Wanted is the biaxial strain in the (001) plane at which the volume per atom of HfCo2Si2 (I4/mmm) comes to 12.732 Å³, give or take 0.040 Å³. The answer comes from calculations with PBE in GPAW 26.7.0. Runs are possible only at -4.5, -3, -1.5 and 0 %.

The first run, at 0 %, gives 13.448 Å³. So far the value is too high. It is known that stretching a crystal usually gives it more volume. This points to -1.5 % as the next setting. The result is 13.195 Å³. A linear estimate from the last two runs puts the target at about -4.2 %. The closest setting on offer is -4.5 %. It gives 12.704 Å³. This is within the tolerance of the target. The search ends with three runs in total.